## Picking a crystal by formation energy among crystals that contain lutetium

The goal is to find, among 10 crystals that contain lutetium, a crystal whose formation energy is −2.18 eV/atom to within 0.05 eV/atom. The formation energy was computed with PBE+D3(BJ) in CP2K 2026.2, candidate by candidate.

From earlier calculations we already know the volume per atom of every candidate:

```
candidate	volume per atom (Å³)
Lu4MgHgS8 (F-43m)	23.572
LuAl2GaO6 (R3)	10.085
Lu2AlGaO6 (C2/m)	11.129
Lu2MgS4 (spinel)	23.138
NaLuBiI (P4/mmm)	30.110
KLuSn2O6 (P4/mmm)	13.308
CsLuC2O6 (C2/c)	15.426
CsLuS2O8 (C2/m)	18.340
LaLuO3 (P3m1)	14.627
Lu2HgS4 (spinel)	23.988
```

Among crystals that contain lutetium, the earlier data show volume per atom and formation energy mostly rising together: a larger volume per atom usually means a higher formation energy. The choice of candidates follows that.

First up: Lu2HgS4, with a formation energy of −1.68 eV/atom. Since the result is above the target, I picked a crystal with a smaller volume per atom, CsLuS2O8 with 18.340 Å³, and got −2.08 eV/atom. A straight-line fit to the last two points suggests a volume per atom of about 16.928 Å³. That makes CsLuC2O6 (15.426 Å³) the best remaining pick, and it comes out at −2.15 eV/atom. It's within the tolerance, so this is the one. Total: three runs.